The formation energy of crystals of space group P-42_1m: a search for a set value

Which of 15 crystals of space group P-42_1m has a formation energy of -2.4799 eV/atom, within 0.0900 eV/atom? We calculate the formation energy for one candidate at a time, with PBEsol in VASP 6.6.1.

The volume per atom of every candidate is known from earlier calculations. Here they are.

```json
[
  {"candidate": "AlBiO4", "volume per atom (Å³)": 11.4},
  {"candidate": "Ta2CuO6", "volume per atom (Å³)": 11.4},
  {"candidate": "MgBi2O6", "volume per atom (Å³)": 13.2},
  {"candidate": "BaTeS2", "volume per atom (Å³)": 25.5},
  {"candidate": "TiAg4Se2S2", "volume per atom (Å³)": 22.2},
  {"candidate": "YAgTe2", "volume per atom (Å³)": 28.2},
  {"candidate": "NaSn5", "volume per atom (Å³)": 29.0},
  {"candidate": "TiGeO4", "volume per atom (Å³)": 9.9},
  {"candidate": "MgSb2O6", "volume per atom (Å³)": 11.7},
  {"candidate": "NaSi5", "volume per atom (Å³)": 17.9},
  {"candidate": "MgTe3", "volume per atom (Å³)": 32.8},
  {"candidate": "ZrHfN", "volume per atom (Å³)": 15.4},
  {"candidate": "ZrSiO4", "volume per atom (Å³)": 10.2},
  {"candidate": "BaTe2S", "volume per atom (Å³)": 31.4},
  {"candidate": "VInO4", "volume per atom (Å³)": 11.3}
]
```

Earlier results hold a useful hint for crystals of space group P-42_1m. Those with a larger volume per atom tend to have a higher formation energy. So the volume per atom guides the search. The search begins with AlBiO4, which gives -1.6678 eV/atom. The result is too high. A crystal with a smaller volume per atom should help. We choose TiGeO4, at 9.9 Å³, and get -2.4261 eV/atom. So this is the crystal we were looking for.